A value of the biaxial strain in the (0001) plane is sought for which SnSe2 (CdI2 type) has a volume per atom of 25.59 Å³, within 0.02 Å³. The volume per atom is calculated with PBE+D3(BJ) using CP2K. The available settings are restricted to -1.2, 0, +1.2 and +2.4 %.

The search is begun at 0 %, where 25.82 Å³ is found.

So far the value is too high. It is known that stretching a crystal usually gives it more volume, and the search is therefore moved to -1.2 %, where 25.58 Å³ results.

The result agrees with the target, 25.59 Å³, to within the tolerance. The search is therefore stopped.

From interpolation between the runs, about -1.15 % is estimated for exactly 25.59 Å³.